Which of 9 crystals of space group I-42m has a density of 5.3 g/cm³, within 0.1 g/cm³? Candidates are calculated one by one, using LDA in SIESTA. Each candidate's mean atomic mass is known in advance, as shown here.

| candidate | mean atomic mass (u) |
|---|---|
| AlCd2AgTe4 | 109 |
| NiSn3P4 | 67 |
| Pd4SeO3 | 69 |
| AlCd2AgS4 | 61 |
| In4As3P | 89 |
| Cu2WS4 | 63 |
| Cs2RbTaSe8 | 97 |
| AlCd2AgSe4 | 84 |
| NiSi3P4 | 33 |

Among crystals of space group I-42m, a higher mean atomic mass has generally gone with a higher density in earlier results, and the search is steered accordingly. The first candidate is AlCd2AgSe4, with a density of 5.5 g/cm³. Being too high, this points towards a lower mean atomic mass. The candidate Pd4SeO3, with a mean atomic mass of 69 u, gives 8.2 g/cm³. The result for Pd4SeO3 does not follow the trend with mean atomic mass, so the mean atomic mass is clearly not all that counts. Since the value is too high, the search moves to a lower mean atomic mass and takes AlCd2AgS4 (61 u), which yields 4.6 g/cm³. From the last two results, a linear estimate puts the target at a mean atomic mass of roughly 63 u. Among those left, Cu2WS4 is nearest with 63 u. It yielded 5.3 g/cm³. That matches the target of 5.3 g/cm³, so this is the crystal being looked for.